We want the Debye temperature of Ge (diamond) to be 403.60 K, within 10.00 K, and vary the share of Ge replaced by Si to get there. The calculations use PET-OMat-S in UPET 0.3.1. Only the following settings can be run: 0, 37.5, 50, 87.5 and 100 %.

We start at 100 % and obtain 616.71 K.

First run: extreme setting, value too high. Only the settings on one side remain, so 87.5 % comes next. Result: 560.13 K.

From the last two results, a straight line meets the target at roughly 53 %. The run at 50 %, the closest available, gives 438.75 K.

Drawing a straight line through the last two points puts the target near 39 %. We run at 37.5 %, the closest setting, and get 407.67 K.

With this, the target 403.60 K is met within the tolerance. The search is complete.